Here we search for one setting. What share of Te replaced by Se brings the band gap of WTe2 (P6_3/mmc) to 0.944 eV? We accept any result within 0.010 eV. The runs use VASP with SCAN. All structures had already been relaxed with rev-vdW-DF2. The calculations here used those structures. The answer must come from the settings we can actually run. Those are 0, 25, 50, 75 and 100 %, and only those.

We begin with a run at 100 %. It returns 1.137 eV. We started at the extreme setting. The value was too high. So we can only move in one direction, and 75 % comes next. It gives 0.989 eV.

The last step went the right way, but not far enough. So we go further, to 50 %. It gives 0.941 eV. That meets the tolerance. No further runs are needed. We can go one step further on paper. Interpolating between runs, 0.944 eV exactly would come at about 51.6 %.

Below, each run appears once, in the order in which it was made.

<table>
<tr><th>share replaced (%)</th><th>band gap (eV)</th></tr>
<tr><td>100</td><td>1.137</td></tr>
<tr><td>75</td><td>0.989</td></tr>
<tr><td>50</td><td>0.941</td></tr>
</table>